For 9 crystals that contain lead, the question is which one has a band gap of 3.12 eV within 0.10 eV. Runs use HSE06@PBE with GPAW 26.7.0, one crystal at a time. The geometries were relaxed with PBEsol prior to these calculations.

Candidates listed with their known mean atomic mass:

```
candidate,structure,mean atomic mass (u)
Sn2PbTe2Se,P3m1,130
ZrSnPb2O6,R3m,72
Pb3TeSeS,P3m1,143
Hf2SnPbO6,P4/mmm,78
SrHf2PbS6,Amm2,84
HfGePbO6,P2,62
Cd2Pb2SeS3,P3m1,102
CaPbO2,P-6m2,70
PbSe,P6_3/mmc,143
```

Among crystals that contain lead, a higher mean atomic mass has mostly gone with a smaller band gap in earlier results. The choice of the next candidate relies on this, within crystals that contain lead only. A first calculation for ZrSnPb2O6 yields 4.11 eV. Above target, so a higher mean atomic mass is needed. Cd2Pb2SeS3, at 102 u, gives 1.87 eV. A straight line through the last two results puts the target at a mean atomic mass of about 85 u. SrHf2PbS6 comes nearest among those left (84 u) and gives 1.93 eV. Too low: the search moves to a lower mean atomic mass, choosing Hf2SnPbO6 (78 u). The result is 3.07 eV. This crystal is the one sought, and the search ends after four runs.